## Matching a target shear modulus within crystals that contain oxygen

This search covered 10 crystals that contain oxygen and sought a shear modulus of 78.7 GPa, within 3.0 GPa. Each candidate was calculated individually with LDA using Quantum ESPRESSO.

Earlier calculations had provided the formation energy for every candidate, as summarised in the following table.

| candidate | structure | formation energy (eV/atom) |
|---|---|---|
| NbAlO4 | C2/c | -3.183 |
| Mg2SiGeO6 | R3 | -2.831 |
| GaInO3 | P6_3/mmc | -2.068 |
| ZrCO4 | I4_1/amd | -2.679 |
| ZrCdO3 | R-3 | -2.755 |
| ScInCu2O4 | P-3m1 | -2.011 |
| ZrNbO4 | P-4m2 | -3.287 |
| SrTiO3 | cubic perovskite | -3.579 |
| SrO | rock salt | -3.108 |
| BaTaO3 | cubic perovskite | -3.293 |

Among crystals that contain oxygen, a higher formation energy had mostly gone with a lower shear modulus in earlier results, and this was used to select the next candidate.

For NbAlO4, calculated first, the shear modulus came out as 110.2 GPa.

As the result was too high, ZrCO4 followed, with a higher formation energy of -2.679 eV/atom. It gave 120.3 GPa.

With ZrCO4, the result moved in the wrong direction, which indicated that the formation energy was not all that counted. Further candidates were calculated. As the result was too high, ScInCu2O4 followed, with a higher formation energy of -2.011 eV/atom. It gave 44.2 GPa.

To raise the result, we selected GaInO3, whose formation energy of -2.068 eV/atom was lower, and obtained 80.8 GPa.

This crystal was therefore identified as the one sought, and the search ended after four runs.